The question is this. At which pressure does the lattice parameter c of YZrHf2 (P-6m2) reach 10.54 Å, within 0.01 Å? We answer it with calculations using PET-MAD-S 1.6 in UPET. The choice is restricted. Runs are possible at 0, 0.5, 1 and 1.5 GPa, and not at values in between.

We start at 0.5 GPa. The result is 10.57 Å. Here the result is too high. Since pressure usually shortens the lattice parameters, we can tell where to look rather than guess. The next run uses 1.5 GPa, and it yields 10.51 Å. From the last two points, a straight line predicts the target at roughly 1.00 GPa. At 1 GPa, the nearest available setting, we get 10.54 Å. This meets the target of 10.54 Å within the tolerance. The search took three runs.

The table below lists every run described above, in the order in which it was made.

```
pressure (GPa)  c (Å)
0.5             10.57
1.5             10.51
1               10.54
```